**Adjustment of the pressure to reach a chosen density for AlGe2SbTe5 (P3m1)**

For AlGe2SbTe5 (P3m1), we look for the pressure giving a density of 6.129 g/cm³, accepting results within 0.010 g/cm³. The calculations use rev-vdW-DF2 in Quantum ESPRESSO. Runs are possible at 0, 0.5, 1 and 1.5 GPa and at no other setting.

We start at 0 GPa, which gives 6.056 g/cm³. Because pressure raises the density and the current value is too low, the workflow selects 1 GPa as the next setting. It returns 6.197 g/cm³. A straight line through the last two runs reaches the target at about 0.52 GPa. The nearest available setting is 0.5 GPa, which gives 6.130 g/cm³. As this falls within the tolerance, the search is complete after three runs.

The table below lists every run described above, in the order in which it was carried out.

```
pressure (GPa)  density (g/cm³)
0                         6.056
1                         6.197
0.5                       6.130
```